Among crystals of space group Cmm2 that contain silicon: a crystal with a specified formation energy

Among 12 crystals of space group Cmm2 that contain silicon, the task is to find a crystal whose formation energy is -0.33 eV/atom to within 0.03 eV/atom. The formation energy is calculated with PET-OMat-S, in UPET 0.3.1, candidate by candidate. Below is the mean nearest-neighbour distance of each candidate, taken from earlier calculations.

```
candidate    mean nearest-neighbour distance (Å)
Si5Sn2Pb                                    2.50
TaWMo2Si8                                   2.63
Si5C3                                       1.82
Si5GePb2                                    2.49
SiGe2Sn3C2                                  2.18
Ta2WMoSi8                                   2.64
Si3Ge2SnC2                                  2.10
ZrFe3Mo3Si6                                 2.51
Si3Ge2C3                                    2.02
Si5Ge3                                      2.40
TaNbW2Si8                                   2.65
Si5GeC2                                     2.08
```

The choice is guided by earlier results for crystals of space group Cmm2 that contain silicon: where the mean nearest-neighbour distance is larger, the formation energy is mostly lower.

The search starts with SiGe2Sn3C2, which gives 0.53 eV/atom. That is too high. The next candidate has a larger mean nearest-neighbour distance: TaNbW2Si8 (2.65 Å), which gives -0.37 eV/atom. By a linear estimate, the target corresponds to a mean nearest-neighbour distance of about 2.63 Å. Of the remaining candidates, TaWMo2Si8 is closest at 2.63 Å. Its result is -0.42 eV/atom. The rule of thumb fails for TaWMo2Si8, whose result lies further from the target. The mean nearest-neighbour distance is not the only factor. The search goes on. As the value is below the target, ZrFe3Mo3Si6 is chosen next for its smaller mean nearest-neighbour distance of 2.51 Å. It yields -0.33 eV/atom. The search ends with this crystal, which meets the target after four runs.